## Finding the share of Zr replaced by Ti that gives LiZr (P4/nmm) a chosen lattice parameter a

The task is to find the share of Zr replaced by Ti at which the lattice parameter a of LiZr (P4/nmm) reaches 3.0153 Å, within 0.0100 Å. We answer this with PBEsol calculations in Quantum ESPRESSO 7.5. Runs are limited to 0, 25, 50, 75 and 100 %, and no other setting can be chosen.

The first run, at 50 %, gives 2.9363 Å. The result lies below the target. A second run at 100 % is needed to find the direction, and it gives 2.7910 Å. A linear estimate based on the last two runs points to about 23 %. At 25 %, the closest setting available, we obtain 2.9891 Å. The last step went the right way but not far enough, so the next run is at 0 %, further on. It gives 3.0160 Å. That is close enough to 3.0153 Å to fall within the tolerance, and the search stops after four runs. From interpolation between the runs, the setting for exactly 3.0153 Å is about 0.7 %.